I ran PBEsol in the unnamed plane-wave code to find the share of Ta replaced by V at which Ta2O5 (Pmmn) reaches a lattice parameter c of 3.885 Å. The tolerance was 0.001 Å. At the moment the only settings I can compute are 0, 6.25, 12.5 and 25 %.

The first run, at 0 %, gives 3.869 Å. My first run sat at the very end of the available settings. Its value came out too low. So the search can only move in one direction. I ran 12.5 % next. The result is 3.873 Å. The change went the right way but fell short. Going on to 25 % gives 3.885 Å. That result meets the target within the tolerance. No further runs are needed.